So here's the problem: for Ti3SbO2 (P-3m1), what pressure gives a volume per atom of 12.436 Å³, to within 0.040 Å³? We'll work it out with PET-OMat-S calculations in UPET. We can only run the calculation at a fixed set of settings, namely 0, 3, 6, 9 and 12 GPa.

At 0 GPa, the first calculation comes out at 13.087 Å³. The current value is too high. It is known that pressure lowers the volume per atom. Following that, the next setting is 6 GPa, with a result of 12.619 Å³. A straight line through the last two results hits the target at roughly 8.3 GPa. The nearest setting to that is 9 GPa, which gives 12.413 Å³. That meets the target of 12.436 Å³ within the tolerance. The search took three runs in total.

Putting it all together, this table shows each run in the sequence we did them.

```
pressure (GPa)  volume per atom (Å³)
0                             13.087
6                             12.619
9                             12.413
```